We are looking for a crystal among 10 crystals of four elements whose effective electron mass is 0.62 mₑ, to within 0.02 mₑ. Each candidate is calculated with LDA in the unnamed plane-wave code, one after the other. Earlier calculations already give the band gap for every candidate. These values are collected here.

| candidate | band gap (eV) |
|---|---|
| Y2ScGaN4 (R-3m) | 0.45 |
| BaCaHf2O6 (I4mm) | 3.64 |
| MgAl2SnO6 (R32) | 1.70 |
| HfTl4SnF12 (P-3m1) | 4.08 |
| SrZrAl2O6 (I-42m) | 2.84 |
| ScAlIn2O6 (Cm) | 2.52 |
| LiTa2AgO6 (R32) | 1.91 |
| MgZrAl2O6 (R32) | 3.85 |
| HfSnPb2O6 (C2/m) | 2.26 |
| Zn2HgSeS2 (Cm) | 0.69 |

Within crystals of four elements, earlier results link a larger band gap to a larger effective electron mass in most cases. This relation shapes the choice of candidates. The search begins with Zn2HgSeS2, with an effective electron mass of 0.08 mₑ. Too low. We therefore moved to a larger band gap and took SrZrAl2O6, with 2.84 eV. It yields 1.22 mₑ. From a linear estimate through the last two points, the target corresponds to a band gap near 1.71 eV. The closest candidate left is MgAl2SnO6, at 1.70 eV, which yields 0.33 mₑ. A linear estimate from the two most recent results gives a band gap of about 2.07 eV. The nearest remaining crystal is LiTa2AgO6, with 1.91 eV, and it gives 0.61 mₑ. This crystal is the one we were looking for, so the search stops here.